On finding a specified refractive index among crystals of space group I4/mmm

One of 15 crystals of space group I4/mmm is to be identified whose refractive index comes to 1.763, within 0.020. The candidates are calculated in turn with PBEsol in VASP.

For each candidate, the table below gives the band gap obtained in previous calculations.

```
candidate,band gap (eV)
MgC2,1.313
Sr2PbO4,1.430
Sr2TiO4,1.973
Na3BrCl2,4.562
Li2SnBr4Cl2,1.380
Li2CN2,3.635
Mg2ZnO3,2.328
Li2SiN2,0.722
Rb2Li2Br2O,2.042
Na2MgF4,5.836
CaO2,2.861
K2CdCl4,3.222
Li6SeS2,2.989
Li2GeN2,1.107
K4I2BrCl,3.540
```

The selection relies on a trend found earlier for crystals of space group I4/mmm: a larger band gap mostly accompanies a lower refractive index.

The search begins with Sr2TiO4. Its refractive index is 2.248. This is too high, so a crystal with a larger band gap is taken next: Na3BrCl2, with a band gap of 4.562 eV. It gives 1.641. A linear estimate from the last two results puts the target near a band gap of 4.042 eV. The closest remaining candidate is Li2CN2, with 3.635 eV, which yields 1.662. The result falls short of the target. The next candidate is therefore Li6SeS2, whose band gap is smaller at 2.989 eV. Its result is 2.033. A straight line through the two latest results reaches the target at a band gap near 3.459 eV. With 3.540 eV, K4I2BrCl is the nearest remaining candidate and gives 1.760. This is the crystal that was looked for, and the search stops here.